To find which of 14 crystals that contain tellurium reaches a maximum zone-centre phonon frequency without LO shift of 356.0 cm⁻¹ within 8.0 cm⁻¹, the candidates are calculated one by one with Stillinger-Weber in LAMMPS.

Each candidate's mean atomic mass is known in advance, as the following table shows.

```
candidate,mean atomic mass (u)
Cd6Te5S (P-4m2),112.0
Zn3HgTe3S (P3m1),101.4
Zn5Te4Se (I-4),91.6
ZnCdTeSe (Pmm2),96.1
Cd4TeSeS2 (P3m1),90.0
Cd2Hg3Te3Se2 (Cm),136.7
Zn5Te2SeS2 (I-4m2),72.5
ZnCd2HgTe4 (P3m1),125.1
Zn4TeSe2S (Amm2),72.4
Hg5Te3Se2 (Cm),154.4
Zn7HgTe2S6 (P3m1),69.1
Cd2Hg2Te3S (Pm),130.1
Zn4TeSeS2 (Cm),66.5
ZnHg3Te4 (Amm2),147.2
```

The choice of the next candidate draws on earlier results for crystals that contain tellurium: there, a higher mean atomic mass mostly accompanies a lower maximum zone-centre phonon frequency without LO shift. With Zn5Te2SeS2 as the first candidate, the result is 425.0 cm⁻¹. With the value too high, ZnCdTeSe follows, having a higher mean atomic mass of 96.1 u. It gives 301.6 cm⁻¹. Drawing a straight line through the last two results places the target near a mean atomic mass of 85.7 u. The closest remaining candidate is Cd4TeSeS2, with 90.0 u, which yields 356.3 cm⁻¹. Here the tolerance is met, and this crystal is the one that was looked for.